### Finding the biaxial strain in the (001) plane that gives Pb3Te2S (I4/mmm) a chosen minimum direct gap

At which biaxial strain in the (001) plane does the minimum direct gap of Pb3Te2S (I4/mmm) reach 0.25 eV, within 0.01 eV? Calculations with PBE in VASP 6.6.1 answer this. Only the settings -1.6, -0.8, 0, +0.8 and +1.6 % are available for runs.

The search starts at 0 %, with a result of 0.40 eV. The value is too high, but one run alone does not show the direction. A run at +1.6 % follows and gives 0.50 eV.

A straight line through the last two runs reaches the target at about -2.40 %. The nearest available setting is -1.6 %, which gives 0.25 eV. This meets the target of 0.25 eV within the tolerance, and no further runs are needed.